Which of 13 crystals that contain zinc has a shear modulus of 29 GPa, within 3 GPa? The shear modulus is calculated with PET-OMat-S in UPET 0.3.1, one candidate at a time. Earlier calculations provide the volume per atom for every candidate, as listed in the table.

\begin{tabular}{lr}
\hline
candidate & volume per atom (Å³) \\
\hline
Th2Zn (I4/mcm) & 27.16 \\
YZnSiN3 (Cc) & 12.62 \\
ZnHg8Te6S3 (P31m) & 32.67 \\
Zn4SiGe2SnN8 (P1) & 11.95 \\
MgZn3Si2Ge2N8 (P1) & 11.21 \\
Mg4ZnHgAs4 (P3m1) & 21.45 \\
ZnCdHgSe3 (P3m1) & 28.04 \\
ZnO (rock salt) & 10.22 \\
Zn2AuIrGe2 (R3m) & 18.50 \\
Na12Zn2SeS7 (P3m1) & 22.33 \\
Zn2SeS (Cm) & 21.89 \\
CaMnZn (P4/nmm) & 21.55 \\
ZrZnAl2N4 (Pm) & 12.26 \\
\hline
\end{tabular}

Since earlier results for crystals that contain zinc show that those with a larger volume per atom mostly have a lower shear modulus, the volume per atom of each candidate offered a guide to where its shear modulus would lie.

The search starts with ZnCdHgSe3, which gives a shear modulus of 18 GPa. This is below the target, and Th2Zn is chosen next for its smaller volume per atom of 27.16 Å³. It yields 25 GPa. The result is too low. Turning to a smaller volume per atom, the next candidate is Zn2SeS (21.89 Å³), which gives 30 GPa. With a value of 30 GPa, Zn2SeS meets the target of 29 GPa, after three runs in total.